Our task is to find the pressure at which Y (hcp) has a volume per atom of 31.334 Å³, within 0.100 Å³. We shall do this by running MACE-MPA-0 calculations in MACE. Each calculation has to use one of the settings listed here: 0, 1.5, 3 and 4.5 GPa.

Starting at 0 GPa, we obtain 32.437 Å³.

With the value currently too high, we can use the fact that pressure lowers the volume per atom. This points us to 1.5 GPa, which gives 31.388 Å³.

This is near enough to 31.334 Å³, so we stop after two runs.